The search concerns 10 films that contain phosphorus. The aim is to find one with an electron affinity of 3.634 eV ± 0.030 eV, calculating the candidates one at a time with PBEsol+D3(BJ) in GPAW 26.7.0. The geometries come from an earlier relaxation with PBE. For each candidate, the band gap is already available from previous calculations.

```
candidate	crystal structure	film	band gap (eV)
AlP(11-20)	wurtzite	15.5 Å	1.813
GaInP2(100)	Pmn2_1	6.1 Å	1.144
GaP(110)	zinc blende	11.7 Å	1.177
InP(10-10)	wurtzite	14.6 Å	0.795
Al5GaAs4P2(010)	Cm	18.0 Å	0.915
AlIn2As2P(010)	Cm	8.4 Å	1.303
Al4GaP5(100)	I-4	8.7 Å	0.671
Al3Ga2As3P2(100)	Imm2	8.0 Å	1.167
In2AsP(11-20)	R3m	4.3 Å	1.670
Al2Ga3As3P2(100)	Imm2	4.0 Å	1.861
```

The choice is guided by earlier results for films that contain phosphorus. In these, a larger band gap mostly accompanies a smaller electron affinity.

The calculation for InP(10-10), the first candidate, yields 4.379 eV. A value above the target calls for a larger band gap. The choice is In2AsP(11-20), whose band gap is 1.670 eV, and its result is 3.628 eV. This crystal is the one sought, and the search ends.